Which of 8 films with (10-10) faces that contain antimony has a surface energy of 0.497 J/m², within 0.010 J/m²? To answer this, the surface energy of one candidate after another is calculated with PET-OMAD-S in UPET 0.3.1. Previous calculations supply the mean nearest-neighbour distance of all candidates, as shown in the table below.

| candidate | crystal structure | film | mean nearest-neighbour distance (Å) |
|---|---|---|---|
| CaHgSb(10-10) | P-62m | 6.9 Å | 3.0503 |
| GaSb(10-10) | wurtzite | 7.6 Å | 2.6056 |
| PtSb2(10-10) | P-3m1 | 10.4 Å | 2.6247 |
| PtSb(10-10) | NiAs type | 3.7 Å | 2.6773 |
| LiSbTe2(10-10) | P-3m1 | 11.1 Å | 2.8990 |
| In6Sb5P(10-10) | P-3m1 | 3.7 Å | 2.8984 |
| Al2Ga3InSb6(10-10) | P31m | 13.1 Å | 2.6506 |
| NaSnSb(10-10) | P6_3mc | 3.7 Å | 2.8642 |

Earlier results for films with (10-10) faces that contain antimony show that those with a larger mean nearest-neighbour distance mostly have a lower surface energy. This trend guides the choice of the next candidate. The first calculation, for PtSb2(10-10), yields a surface energy of 0.874 J/m². To bring the value down toward the target, we move to a larger mean nearest-neighbour distance with CaHgSb(10-10), whose mean nearest-neighbour distance is 3.0503 Å. Its result is 0.488 J/m². The result falls within the tolerance, so this crystal is the one sought, found after two runs.